## Search for the biaxial strain in the (0001) plane that yields a specified volume per atom in TiMoN2 (P-6m2)

The aim is to identify the biaxial strain in the (0001) plane for which the volume per atom of TiMoN2 (P-6m2) equals 9.942 Å³ to within 0.020 Å³. This is addressed by calculations with VASP at the PBE level. The set of settings for which runs are possible is limited to -0.8, 0, +0.8 and +1.6 %.

The search is started at +1.6 %, which yields 10.203 Å³. The last value was found to be too high. This points to the side of +0.8 %, because stretching a crystal usually gives it more volume, and a value of 10.071 Å³ was obtained with that setting. A straight line through the last two results reaches the target at about +0.02 %. The nearest available setting, 0 %, gives 9.944 Å³. The target value, 9.942 Å³, is thus reached within the tolerance, and the search was stopped.

For reference, the full sequence of runs is provided in the table that follows.

```
strain (%)  volume per atom (Å³)
1.6                       10.203
0.8                       10.071
0                          9.944
```